The target is a mean nearest-neighbour distance of 2.8753 Å, within 0.0300 Å, among 16 crystals of space group P4/mmm. Each candidate is calculated in turn with r2SCAN, using the unnamed code. Each candidate's mean atomic mass, known beforehand, is given in the following table.

| candidate | mean atomic mass (u) |
|---|---|
| CoCuSn4 | 100 |
| RuPb2 | 172 |
| AlNi5As | 56 |
| Yb2SO | 99 |
| Ca2GaSbO6 | 37 |
| TiTa4Mo5 | 125 |
| BaHf2PbO6 | 80 |
| LiPb2BiO6 | 73 |
| La2SeS | 97 |
| Sr6TeCN2 | 69 |
| Zr2Hf2O | 111 |
| FePt | 125 |
| Al2CoRu | 53 |
| Ba3Zr2HfO9 | 61 |
| ZrHf2TiC2N2 | 69 |
| LaGdV2O6 | 49 |

In earlier results for crystals of space group P4/mmm, crystals whose mean atomic mass is higher mostly had a larger mean nearest-neighbour distance. The search follows this rule within the family.

For ZrHf2TiC2N2, the first candidate, the calculation gives 2.1980 Å. The value is below the target. A candidate with a higher mean atomic mass, RuPb2 at 172 u, gives 2.8676 Å. Here the crystal that was looked for is found, and no further candidates are needed.